One candidate at a time, PBEsol calculations in VASP 6.6.1 give the Fermi velocity of 12 crystals that contain selenium until one reaches 2.07 ×10⁵ m/s, within 0.20 ×10⁵ m/s. Structures come from an earlier relaxation with PBE.

The mean atomic mass is already known for every candidate:

| candidate | mean atomic mass (u) |
|---|---|
| ZnCuSeS (P3m1) | 60.0 |
| CdSnTeSe (P4/mmm) | 109.4 |
| CdNiSe2 (R3m) | 82.3 |
| V2SeS (P-6m2) | 53.2 |
| CuSbSe2 (R3m) | 85.8 |
| Ti2SeS (P-6m2) | 51.7 |
| Cd2TeSe (R-3m) | 107.8 |
| LaSe (rock salt) | 108.9 |
| Hg2TeSe (R-3m) | 151.9 |
| CdSnTeSe (R3m) | 109.4 |
| PtTeSe (P3m1) | 133.9 |
| FeCuSe2 (P3m1) | 69.3 |

Earlier results for crystals that contain selenium show that a higher mean atomic mass mostly goes with a higher Fermi velocity. This guides the choice.

1. The first candidate is CuSbSe2. Its Fermi velocity comes out as 3.73 ×10⁵ m/s.
2. Too high. A crystal with a lower mean atomic mass comes next: V2SeS, at 53.2 u. It gives 1.98 ×10⁵ m/s.

At 1.98 ×10⁵ m/s, V2SeS is close enough to 2.07 ×10⁵ m/s. This took two runs in all.